At which biaxial strain in the (001) plane does the mean nearest-neighbour distance of Ba3ZrTi2O9 (Cmmm) come to 2.162 Å, within 0.001 Å? We find out with PBE in VASP. Only a fixed set of settings is available: -2.4, -1.6, -0.8 and 0 %.

Run one uses 0 % and yields 2.171 Å. Here stretching a crystal usually moves its atoms apart. Our result is too high, so -0.8 % is the sensible next step. It yields 2.162 Å. Target met: -0.8 % yields 2.162 Å. This takes two runs.